Which of 11 crystals of space group Pmn2_1 has a bulk modulus of 150 GPa, within 7 GPa? To find out, the bulk modulus is calculated for one candidate at a time with MACE-MPA-0+D3(BJ) in MACE. The formation energy of every candidate is already known from earlier calculations, as the following table shows.

```
candidate  formation energy (eV/atom)
AlHO2                           −2.52
WMoTeS3                         −0.73
GaAlSb2                         −0.10
In2TeSe                         −0.38
HfGeO4                          −2.77
HfSnO4                          −2.84
In2SeS                          −0.56
Sb2SeSI2                        −0.53
HfSiO4                          −3.19
InBN2                           −0.20
MgZnO2                          −2.21
```

For crystals of space group Pmn2_1, earlier results suggest that the formation energy and the bulk modulus tend to move in opposite directions: a higher formation energy mostly comes with a lower bulk modulus. This guides the choice of candidates.

1. Taking WMoTeS3 first, we obtain 53 GPa.
2. Being below the target, the result points toward a lower formation energy, so we calculate MgZnO2 (−2.21 eV/atom) and find 134 GPa.
3. Drawing a straight line through the two latest results, we expect the target near a formation energy of −2.50 eV/atom. The closest remaining candidate is AlHO2 (−2.52 eV/atom), which yields 148 GPa.

Because this result meets the target of 150 GPa within the tolerance, this crystal is the one the search was after.